Search of films with (010) faces for a wanted ionisation energy

The question was which of 12 films with (010) faces has an ionisation energy of 4.849 eV, within 0.060 eV. The ionisation energy was calculated with PBEsol in GPAW with local orbitals, for one candidate at a time.

The band gap of each candidate is known from earlier calculations and is listed below.

| candidate | crystal structure | film | band gap (eV) |
|---|---|---|---|
| Ga3InSbAs3(010) | Cm | 8.3 Å | 1.0 |
| TiSiN2O(010) | Cc | 8.7 Å | 1.7 |
| Bi2Sb2Te5Se(010) | Cm | 4.3 Å | 1.2 |
| BiSbTe4(010) | C2/m | 4.6 Å | 0.4 |
| AlInP2(010) | Pmc2_1 | 20.8 Å | 1.4 |
| In3Sb2As(010) | Imm2 | 20.3 Å | 0.2 |
| Si2CN4(010) | P2_1/m | 5.5 Å | 2.2 |
| Pb3SeS2(010) | Immm | 6.0 Å | 1.4 |
| GeSnTe2(010) | Cm | 6.4 Å | 0.4 |
| NbNO(010) | P2_1/c | 7.5 Å | 0.9 |
| CuBiS2(010) | Pnma | 5.8 Å | 0.7 |
| AlInCu2O4(010) | C2/m | 6.1 Å | 0.5 |

For films with (010) faces, a larger band gap has been found in earlier results to go mostly with a higher ionisation energy. The choice was guided by this.

1. The first candidate taken was AlInP2(010), and its ionisation energy came out as 5.266 eV.
2. The result exceeded the target, and Ga3InSbAs3(010), whose band gap was 1.0 eV, was chosen for its smaller band gap. It gave 4.829 eV.

The target of 4.849 eV is met within the tolerance, so this crystal is the one that was sought.